Among 11 crystals that contain antimony, one with a minimum direct gap of 1.88 eV, within 0.07 eV, is sought. Candidates are calculated one at a time with HSEsol in VASP 6.6.1. Structures had been relaxed with PBEsol before these calculations.

Known mean atomic mass of the candidates:

| candidate | structure | mean atomic mass (u) |
|---|---|---|
| Al5SbAs4 | I-4m2 | 55.64 |
| AlGa2SbAs2 | P3m1 | 73.01 |
| Al3Sb2As | Imm2 | 66.56 |
| AlGa3SbP3 | R3m | 56.35 |
| AlInSbAs | Pmm2 | 84.62 |
| V2SbAsO8 | P1 | 35.55 |
| In4SbP3 | I-42m | 84.25 |
| NaLi2Sb | Heusler | 39.66 |
| Sb6C5O5 | Cm | 54.41 |
| K2TiSb2S6 | P-3 | 51.09 |
| InSbSe3 | Cc | 94.70 |

Earlier results for crystals that contain antimony show that a higher mean atomic mass mostly goes with a smaller minimum direct gap. This guides the choice among the candidates.

The first candidate is Al3Sb2As, with a minimum direct gap of 1.79 eV. Too low, hence a lower mean atomic mass. Al5SbAs4, at 55.64 u, gives 1.84 eV. With the result inside the tolerance of the target, this crystal is the one sought. The search took two runs.